Screening crystals that contain manganese for a target formation energy

We are given 9 crystals that contain manganese and need one with a formation energy of −0.416 eV/atom, to within 0.060 eV/atom. Candidates are calculated one by one using PBE in ABINIT 10.8.3.

The candidates, with their known mean atomic mass, are:

```
candidate	structure	mean atomic mass (u)
TiMn2B6	R-3m	25
MnPtSb	half-Heusler	124
ZrMn2SnO6	R3	42
MnCoB2	Amm2	34
HfVMnOs	F-43m	119
MnSnO3	R3c	44
MnFeNi2	P4/mmm	57
Na2MgMn3O8	R-3m	26
MgMn3Cu2O8	R-3m	32
```

For crystals that contain manganese, a higher mean atomic mass mostly goes with a higher formation energy, as earlier results show. We use this to choose.

Starting with Na2MgMn3O8, the calculation gives a formation energy of −1.873 eV/atom. As the value falls short of the target, the next candidate should have a higher mean atomic mass. This is HfVMnOs, at 119 u, which gives −0.313 eV/atom. To bring the value down, MnFeNi2 is calculated (mean atomic mass 57 u, lower): −0.014 eV/atom. Contrary to expectation, MnFeNi2 takes us further from the target, a sign that mean atomic mass is not all that counts. We continue searching. To bring the result down, the search picks a crystal with a lower mean atomic mass: MnCoB2 (34 u). It gives −0.390 eV/atom. Here we have found the crystal in question, and no further run is needed.